Which biaxial strain in the (100) plane gives Sb2Se3 (Pnma) the wanted density

Using r2SCAN+D3(BJ) in VASP, I searched for the biaxial strain in the (100) plane at which Sb2Se3 (Pnma) has a density of 5.66 g/cm³, to within 0.01 g/cm³. The available runs cover 0, +1, +2 and +3 % and nothing in between.

The first run, at 0 %, gives 5.78 g/cm³. With the value too high, I used what is known from physics: stretching a crystal usually lowers its density. That pointed me to +2 %, and the run gave 5.66 g/cm³. This lies close enough to the target of 5.66 g/cm³, and I stopped after two runs.